At what pressure does the lattice parameter c of ZrH2 (I4/mmm) come to 4.3430 Å, within a tolerance of 0.0090 Å? This is settled by calculations at the r2SCAN level in VASP. Calculations are, however, available only at 0, 4, 8 and 12 GPa, so the answer must be drawn from these settings alone.

A first calculation at 0 GPa produces 4.4026 Å. 4 GPa is the setting taken next. The reasoning is straightforward: the value is at present too high, and pressure usually shortens the lattice parameters. At 4 GPa the calculation gives 4.3391 Å. The result lies within the tolerance, so no further runs are needed. By interpolation, the setting that gives precisely 4.3430 Å is about 3.75 GPa.